## Identification of a crystal with a prescribed density of states near the Fermi level among films with (10-11) faces

To identify which of 10 films with (10-11) faces reaches a density of states near the Fermi level of 0.59 states/eV per atom within 0.03 states/eV per atom, the density of states near the Fermi level is calculated candidate by candidate with PBEsol as implemented in the unnamed plane-wave code. Values of the mean nearest-neighbour distance are available from earlier calculations for all candidates and are collected in the table below.

```json
[
  {"candidate": "Ta6Nb(10-11)", "crystal structure": "R-3", "film": "8.2 Å", "mean nearest-neighbour distance (Å)": 2.7082},
  {"candidate": "Zr3O2(10-11)", "crystal structure": "R-3c", "film": "9.2 Å", "mean nearest-neighbour distance (Å)": 2.1722},
  {"candidate": "GeSb2Te4(10-11)", "crystal structure": "R-3m", "film": "7.3 Å", "mean nearest-neighbour distance (Å)": 2.8171},
  {"candidate": "Ti9S2O7(10-11)", "crystal structure": "–", "film": "7 Å, S at the surface", "mean nearest-neighbour distance (Å)": 2.0116},
  {"candidate": "Ni2Cu3(10-11)", "crystal structure": "R-3m", "film": "4.3 Å", "mean nearest-neighbour distance (Å)": 2.3711},
  {"candidate": "Li2Ag4Pd21(10-11)", "crystal structure": "–", "film": "11 Å, Li at the surface", "mean nearest-neighbour distance (Å)": 2.6777},
  {"candidate": "ZrB2(10-11)", "crystal structure": "P6/mmm", "film": "6.5 Å", "mean nearest-neighbour distance (Å)": 1.9931},
  {"candidate": "CrB2(10-11)", "crystal structure": "P6/mmm", "film": "5.8 Å", "mean nearest-neighbour distance (Å)": 1.8309},
  {"candidate": "Ti3Sn(10-11)", "crystal structure": "P6_3/mmc", "film": "10.3 Å", "mean nearest-neighbour distance (Å)": 2.7362},
  {"candidate": "CoRh(10-11)", "crystal structure": "R-3m", "film": "9.0 Å", "mean nearest-neighbour distance (Å)": 2.4567}
]
```

The choice of candidates was guided by earlier results for films with (10-11) faces, according to which those with a larger mean nearest-neighbour distance mostly show a higher density of states near the Fermi level.

1. For Li2Ag4Pd21(10-11), the first crystal calculated, the density of states near the Fermi level comes out as 1.38 states/eV per atom.
2. The value is too high, and ZrB2(10-11), having a smaller mean nearest-neighbour distance of 1.9931 Å, is therefore examined. It gives 0.33 states/eV per atom.
3. A linear estimate from the two most recent results suggests a mean nearest-neighbour distance of roughly 2.1626 Å. The closest candidate left is Zr3O2(10-11), at 2.1722 Å, which yields 0.59 states/eV per atom.

The target of 0.59 states/eV per atom is reached within the tolerance, and the search was completed after three runs with this crystal.